The aim is to find a crystal among 14 crystals of space group I2_12_12_1 whose band gap is 1.03 eV, accurate to 0.05 eV. Candidates are run one at a time with PBEsol in VASP. Earlier calculations provide the mean nearest-neighbour distance for every candidate, shown here.

| candidate | mean nearest-neighbour distance (Å) |
|---|---|
| InAgPBr | 2.5124 |
| GaAgSeS | 2.3773 |
| ZnSiSbAs | 2.4629 |
| ZnCdSiO4 | 1.7701 |
| SiGePbC | 2.1539 |
| GaSbAsN | 2.1839 |
| AlGaAsN | 2.0722 |
| ZnPbSbAs | 2.5740 |
| InCuPCl | 2.3414 |
| CdSnAsP | 2.5604 |
| MgGeAsP | 2.4142 |
| CdPbAsP | 2.5932 |
| SbNO | 1.9536 |
| ScAgTeS | 2.5412 |

The choice is guided by earlier results for crystals of space group I2_12_12_1, in which candidates with a larger mean nearest-neighbour distance mostly have a smaller band gap. The first candidate is ZnPbSbAs, and its band gap comes out as 0.00 eV. Too low, then, so we look for a smaller mean nearest-neighbour distance and pick SiGePbC (2.1539 Å). The result is 0.00 eV. The value falls short of the target, which points to a smaller mean nearest-neighbour distance. The next candidate is SbNO, with 1.9536 Å, giving 1.00 eV. This is the crystal in question, found after three runs.